Target: a lattice parameter a of 3.782 Å for CaTl (CsCl type), within 0.002 Å. The setting varied is share of Ca replaced by Hf, and the lattice parameter a is calculated with PET-OMAD-S using UPET. Only the following settings can be checked: 0, 3.12, 6.25 and 12.5 %.

Starting at 6.25 % yields 3.803 Å. A second point is needed to find the direction, as the value is too high. At 12.5 % it is 3.783 Å. Result within tolerance: 12.5 %, giving 3.783 Å. Runs made: two runs.